So, for Sr3SiO (Pnma): which thickness of a film with (100) faces brings its mean nearest-neighbour distance to 2.568 Å, to within 0.003 Å? We'll work it out with HSE06, using the unnamed code. The runs are limited to 3.5, 7.1, 10.6 and 14.1 Å, with nothing in between.

Our first run is at 14.1 Å, and it comes out at 2.639 Å. Here the first run already used the outermost setting and landed too high. With only one side left to try, we take 10.6 Å, and the result is 2.631 Å. The last step helped but fell short. Going on to 7.1 Å, we get 2.591 Å. We're getting closer, but we need to go further. At 3.5 Å we get 2.569 Å. So we're within the tolerance, and that ends the search.